The task is to find the pressure at which the density of MgH2 (rutile) reaches 1.64 g/cm³, within 0.01 g/cm³. MACE-MPA-0+D3(BJ) calculations in MACE provide the answer. We can run calculations only at 0, 2.5, 5 and 7.5 GPa.

The search begins at 0 GPa, which gives 1.50 g/cm³. The current result is too low, and pressure raises the density. The search therefore tries 5 GPa next and obtains 1.62 g/cm³. Progress is in the right direction but insufficient, so we push on to 7.5 GPa. This gives 1.67 g/cm³. This search ends without a qualifying setting. The neighbouring settings 5 GPa and 7.5 GPa bracket the target of 1.64 g/cm³, and neither falls within the tolerance. The closest result belongs to 5 GPa, at 1.62 g/cm³. Linear interpolation between the two results gives about 6.0 GPa for the target.